Calculations with UPET, using PET-OMat-S, are employed to determine the share of Si replaced by Al at which the volume per atom of RuWSi (P-62m) equals 14.73 Å³ to within 0.04 Å³. Calculations are, however, available only at 0, 33.3, 66.7 and 100 %, so the answer must be drawn from these settings alone.

At 0 %, the calculation yields 14.15 Å³.

66.7 % is taken next, because the first run, made at the outermost setting, returned a value that was too low and so left only one direction open. The value at 66.7 % is 14.71 Å³.

As this is within the tolerance of the target, the search is complete, having required two runs in all.